CrTe (NiAs type): finding the shear strain between [1-100] and [0001] that gives a chosen mean nearest-neighbour distance

The task is to find the shear strain between [1-100] and [0001] that gives CrTe (NiAs type) a mean nearest-neighbour distance of 2.823 Å, to within 0.003 Å. The mean nearest-neighbour distance is calculated with PBE in CP2K. The settings open to calculation are 0, +1.8, +3.6 and +5.4 %.

The first run, at 0 %, gives 2.883 Å. With the first run at the edge of the range and its value too high, one side of the range is closed. The next run is at +3.6 %. Its value is 2.843 Å. The last two runs define a straight line. It meets the target at roughly +5.4 %, so the next run is at +5.4 %. The value is 2.824 Å. The result falls within the tolerance around the target. The search is complete after three runs.